We seek, among 14 crystals of four elements, a crystal whose minimum direct gap equals 0.56 eV to within 0.10 eV. Each candidate is computed in turn with r2SCAN+rVV10 in the unnamed code.

As a starting point, the table below gives the mean nearest-neighbour distance of each candidate from earlier calculations.

| candidate | structure | mean nearest-neighbour distance (Å) |
|---|---|---|
| Ba2SrTi3O9 | P-3m1 | 2.138 |
| Zn5TeSe3S | Imm2 | 2.438 |
| SbAs3Te3Se3 | Pm | 2.654 |
| ZnCdPb2O4 | I4mm | 2.174 |
| Ba2TaGaO6 | Fm-3m | 2.168 |
| CaZr2PbO6 | Cmmm | 2.180 |
| Ba4Zr5PbO15 | Cmmm | 2.262 |
| Sc3BiTe2Se4 | Cm | 2.746 |
| SiGe2SnO8 | Cmm2 | 1.842 |
| In4TeSe2S | P3m1 | 2.666 |
| Al4TeSe2S | P3m1 | 2.471 |
| Ta2PdP3F3 | Cm | 2.200 |
| SnBiSbTe4 | R-3m | 3.075 |
| BaHfAl2O6 | P4/mmm | 1.989 |

For crystals of four elements, earlier results show that a larger mean nearest-neighbour distance mostly goes with a smaller minimum direct gap. This trend guides the choice of the next candidate.

The first candidate, Ba2TaGaO6, gives a minimum direct gap of 4.46 eV. A larger mean nearest-neighbour distance is needed, and SnBiSbTe4 (3.075 Å) is calculated next, returning 0.54 eV. This identifies the crystal sought, which concludes the search.